The problem is to find which of 12 crystals of space group R-3m has a maximum zone-centre phonon frequency without LO shift of 545 cm⁻¹, within 20 cm⁻¹. The maximum zone-centre phonon frequency without LO shift is calculated with revPBE in SIESTA, for one candidate at a time. Earlier work has established the volume per atom of all candidates. The values are as follows.

| candidate | volume per atom (Å³) |
|---|---|
| KBiS2 | 29.1 |
| TlBiS2 | 29.1 |
| Ca2N | 24.3 |
| SrAg4Bi2 | 26.3 |
| ZrGeN2 | 13.4 |
| Al4C3 | 11.8 |
| CsNaF2 | 21.0 |
| CdPbTe2 | 33.1 |
| CdPbSe2 | 27.7 |
| SrHfP2 | 23.2 |
| ScInN2 | 12.6 |
| AgBiS2 | 23.5 |

For crystals of space group R-3m, earlier results indicate that the maximum zone-centre phonon frequency without LO shift is mostly lower where the volume per atom is larger. The choice of candidate is guided accordingly.

The first candidate is Ca2N. Its maximum zone-centre phonon frequency without LO shift comes out as 396 cm⁻¹. The value lies below the target, which points to a crystal with a smaller volume per atom. For CsNaF2, with 21.0 Å³, the result is 253 cm⁻¹. Contrary to the guide, the value for CsNaF2 departs from the target. The volume per atom does not account for everything, and the search is continued. As the result is too low, we proceed to Al4C3, whose volume per atom of 11.8 Å³ is smaller. The calculation gives 845 cm⁻¹. As the result is too high, we proceed to ZrGeN2, whose volume per atom of 13.4 Å³ is larger. The calculation gives 527 cm⁻¹. This meets the requirement, and the search is complete after four runs.